### Tuning the volume per atom of TaW3Mo3 (Cm) through the biaxial strain in the (001) plane

The task is to find the biaxial strain in the (001) plane at which TaW3Mo3 (Cm) has a volume per atom of 16.31 Å³. A deviation of 0.01 Å³ is allowed. Each run uses SevenNet-0 in SevenNet 0.13.0. The runs are limited to -0.5, 0, +0.5 and +1 %.

The first run is at +0.5 %. It gives 16.42 Å³. Our value is too high. It is known that stretching a crystal usually gives it more volume. This points to -0.5 % as the next setting. With -0.5 %, the value is 16.31 Å³. The value lies within the tolerance. We stop after two runs.